Which of these 11 crystals that contain gold has a formation energy of -1.93 eV/atom, give or take 0.02 eV/atom? We go through them one by one, computing the formation energy with PBE+D3(BJ) in the unnamed plane-wave code. For every candidate the mean atomic mass is already known, and here it is:

| candidate | structure | mean atomic mass (u) |
|---|---|---|
| AuBiBr4 | Cmmm | 121 |
| GaAuS2 | P3m1 | 83 |
| Au2ICl | Amm2 | 139 |
| InAuBr4 | P3m1 | 105 |
| AuBiS2 | P3m1 | 118 |
| K2AuF5 | Cmcm | 46 |
| InAuBr4 | R-3m | 105 |
| Au2IBr | I4_1md | 150 |
| AuBiCl4 | Cmmm | 91 |
| Au2BrF | I4_1md | 123 |
| InAuCl4 | R-3m | 76 |

Among earlier results for crystals that contain gold, those with a higher mean atomic mass mostly have a higher formation energy, so that is what guides the choice here.

We start with Au2ICl, and its formation energy comes out as -0.14 eV/atom. The value lies above the target. A crystal with a lower mean atomic mass should help, so K2AuF5 (46 u) is next, giving -1.94 eV/atom. This is the one we wanted, and the search ends after two runs.